This search looked among 10 crystals that contain manganese for one with a volume per atom of 17.33 Å³, within 0.40 Å³, calculating one candidate after another with PBE in VASP.

The mean atomic mass of each candidate was already known and is listed below.

```json
[
  {"candidate": "Zr5HfTi4Mn6", "structure": "Amm2", "mean atomic mass (u)": 72},
  {"candidate": "MnGa4", "structure": "Im-3m", "mean atomic mass (u)": 67},
  {"candidate": "Nd5Mn2Rh3", "structure": "I2_13", "mean atomic mass (u)": 114},
  {"candidate": "VMn5P4", "structure": "Cmc2_1", "mean atomic mass (u)": 45},
  {"candidate": "Mn2FeCuSb2", "structure": "R3m", "mean atomic mass (u)": 79},
  {"candidate": "Nd2Mn2In", "structure": "P4/mbm", "mean atomic mass (u)": 103},
  {"candidate": "Ho4Mn3B6", "structure": "R-3m", "mean atomic mass (u)": 68},
  {"candidate": "PrMn2Fe2Sn2", "structure": "Pnnm", "mean atomic mass (u)": 86},
  {"candidate": "Mn3Al9Si", "structure": "P6_3/mmc", "mean atomic mass (u)": 34},
  {"candidate": "Zr3Mn8Zn", "structure": "Cm", "mean atomic mass (u)": 65}
]
```

Previous results for crystals that contain manganese indicated that the volume per atom mostly rose with the mean atomic mass, those with a higher mean atomic mass having a larger volume per atom. The search followed this.

1. First, Zr5HfTi4Mn6 was calculated: 16.76 Å³.
2. Too low, so the search moved to a higher mean atomic mass, choosing Mn2FeCuSb2 at 79 u. It gave 17.56 Å³.

Its result matched 17.33 Å³ within the tolerance, which made it the crystal looked for.